We determine the pressure at which the lattice parameter c of Ga2SeS (P-6m2) reaches 15.61 Å, within 0.06 Å, using PBE+D3(BJ) calculations in GPAW. Calculations are available only at 0, 1, 2 and 3 GPa.

We begin at 0 GPa, which gives 15.71 Å. It is known that pressure usually shortens the lattice parameters. As the result was too high, the search moved to 2 GPa and obtained 15.24 Å. With the target bracketed by 0 GPa and 2 GPa, the next calculation is at 1 GPa, yielding 15.43 Å. Between 0 GPa and 1 GPa, two adjacent settings, the result passes through 15.61 Å without either run falling within the tolerance. The search thus ends without a match. The nearest result, 15.71 Å, belongs to 0 GPa, and interpolation places the target at about 0.4 GPa.

The following table summarizes all runs in the order in which they were carried out.

| pressure (GPa) | c (Å) |
|---|---|
| 0 | 15.71 |
| 2 | 15.24 |
| 1 | 15.43 |